At which pressure does the minimum direct gap of LaCuO2 (R-3m) reach 3.077 eV, within 0.006 eV? We answer this with PBE+U calculations in SIESTA 5.4.2. Keep in mind that runs exist for 0, 4, 8 and 16 GPa only.

At 0 GPa, the first calculation gives 3.130 eV. Our first run sat at the end of the range of settings, and its value came out too high. Only settings on one side remain, so we try 8 GPa next, which gives 3.074 eV. The run at 8 GPa gives 3.074 eV and so meets the target. We needed two runs to get here. By interpolation, the setting for exactly 3.077 eV is about 7.57 GPa.